Among 12 crystals that contain cobalt, a crystal with a density of 8.906 g/cm³, within 0.200 g/cm³, is sought. Calculations with PBEsol in GPAW 26.7.0 are carried out for one candidate after another. For all candidates, the mean atomic mass is known beforehand. The values are listed below.

```
candidate    structure  mean atomic mass (u)
CoNiCu3Pt         P4mm                 83.89
Ti2CoCu         P4/mmm                 54.55
CaZrCo2O6          R32                 34.52
TiTa3Co8         P-4m2                 88.52
LuCoCuP2         I-4m2                 71.88
Co2GeP           P-6m2                 55.37
Mn2FeCo5        I4/mmm                 57.55
Fe5CoNiPt       P4/mmm                 73.99
MgCoO2            R-3m                 28.81
Be2CoNi        Heusler                 33.91
Mg2Co3Cu3C2      P-4m2                 44.01
Co3Sn2SeS          R3m                 75.04
```

Earlier results for crystals that contain cobalt show that those with a higher mean atomic mass mostly have a higher density. This was used to guide the choice of candidates. The calculation for the first candidate, Be2CoNi, yields 6.570 g/cm³. Since the value is too low, a candidate with a higher mean atomic mass is chosen. Co2GeP (55.37 u) gives 7.420 g/cm³. The last value lies below the target. Moving to a higher mean atomic mass, LuCoCuP2 (71.88 u) is calculated, and 8.840 g/cm³ is obtained. The target 8.906 g/cm³ is thereby met, so this crystal was taken as the one looked for.